### Searching crystals that contain cadmium for a target formation energy

We have 12 crystals that contain cadmium and want one whose formation energy is -0.4783 eV/atom, give or take 0.0400 eV/atom. The formation energy is calculated with PBEsol in VASP, one candidate at a time.

We already have the mean nearest-neighbour distance for all candidates from earlier work, as follows.

```
candidate,structure,mean nearest-neighbour distance (Å)
BaCd2SbP,P3m1,2.85
LiCd,CsCl type,2.82
CdAg2SnSe4,I-42m,2.59
CdNi3O4,Pm-3m,2.17
Cd4TeSeS2,Pmmm,2.77
Zn3Cd2O5,I-4m2,2.04
ZnCd5Se4S2,P3m1,2.54
CdPbS2,Pmn2_1,2.69
ZnCdO2,P4/mmm,2.26
BaCd2Sb2,P-3m1,3.00
Cd2Sb2O7,Fd-3m,2.05
Zn2Cd4Se3S3,P3m1,2.48
```

For crystals that contain cadmium, past results suggest that a higher formation energy usually comes with a larger mean nearest-neighbour distance. We pick candidates with that in mind.

Starting with ZnCdO2, we get a formation energy of -1.1200 eV/atom.

Since we fell short, the next candidate is LiCd, whose mean nearest-neighbour distance is larger at 2.82 Å. It comes out at -0.2556 eV/atom.

From the last two points, a straight line suggests a mean nearest-neighbour distance of about 2.68 Å. We picked CdPbS2, the closest remaining candidate at 2.69 Å, and got -0.4876 eV/atom.

With that, we have found the crystal we wanted, and no further candidates need checking.